A Young's modulus of 133.5 GPa, within 4.0 GPa, is the target for a search among 9 crystals that contain calcium. Each candidate is calculated in turn with PET-OMat-S+D3(BJ) in UPET. For each candidate, the volume per atom has been obtained in earlier calculations. The values are as follows.

\begin{tabular}{lrr}
\hline
candidate & structure & volume per atom (Å³) \\
\hline
BaCaZr2O6 & P4/mmm & 14.41 \\
CaMg2BiP & P3m1 & 24.78 \\
CaTe2 & Pa-3 & 34.70 \\
CaLiH3 & cubic perovskite & 8.92 \\
CaCdBr4 & C2/m & 30.60 \\
Ca3AsN & Pm-3m & 20.82 \\
CaH2 & fluorite & 12.81 \\
Ca3Se2S & P-6m2 & 24.55 \\
CaCdBr4 & P2/m & 30.50 \\
\hline
\end{tabular}

Among crystals that contain calcium, a larger volume per atom has mostly gone with a lower Young's modulus in earlier results. The choice of candidate is guided by this.

1. The Young's modulus of CaTe2, taken first, comes out as 27.4 GPa.
2. A smaller volume per atom is sought because the last value is too low. The candidate Ca3AsN (20.82 Å³) is taken and gives 133.3 GPa.

The crystal sought is thereby found, and no further candidates are examined.